# Finding the biaxial strain in the (110) plane that gives La2Ti2O7 (Fd-3m) a chosen minimum direct gap

Using Quantum ESPRESSO 7.5 with LDA, we search for the biaxial strain in the (110) plane at which the minimum direct gap of La2Ti2O7 (Fd-3m) equals 2.762 eV to within 0.010 eV. The crystal structures were not relaxed with the same method. That step had already been done with r2SCAN. The settings open to us are limited to 0, +1, +2 and +3 %, so only these can be considered.

We start with 0 % and obtain 2.825 eV. Too high at the first, end-of-range setting. That leaves settings on one side only. The next, +2 %, gives 2.699 eV.

By a linear estimate through the last two runs, the target lies near +1.0 %. The run at +1 %, the nearest available setting, gives 2.763 eV. This is within the tolerance, so the search ends here.